We look for the strain along [11-20] under uniaxial stress that brings the density of GeSb2Te4 (R3m) to 6.16 g/cm³, allowing a deviation of 0.01 g/cm³. Each run uses rev-vdW-DF2 in VASP 6.6.1. Runs are possible at -1.2, 0, +1.2 and +2.4 % and at no other setting.

The first run, at 0 %, gives 6.19 g/cm³.

The value so far is too high. Since stretching a crystal usually lowers its density, the next setting to try is +1.2 %, which gives 6.16 g/cm³. Since this value lies within the tolerance, no further run is needed.